Question: at which strain along [100] under uniaxial stress does the minimum direct gap of Si3Ge (Cm) reach 1.228 eV, within 0.004 eV? Calculations with HSE06@PBE in GPAW 26.7.0 answer it. Before these calculations, all structures had been relaxed with PBEsol. Runs are available only at -1.5, -0.75, 0, +0.75 and +1.5 %.

The search starts at +0.75 %. The result is 1.274 eV. The result is too high. One point does not give a direction. So the next run is at -0.75 %, giving 1.216 eV. The results at -0.75 % and +0.75 % bracket the target. The next run is at 0 %, which lies between. Result: 1.237 eV. No setting meets the target. The target of 1.228 eV lies between the results for -0.75 % and 0 %, but neither is within the tolerance. The closest is 0 %, with 1.237 eV. A straight line between the two results reaches 1.228 eV at about -0.32 %.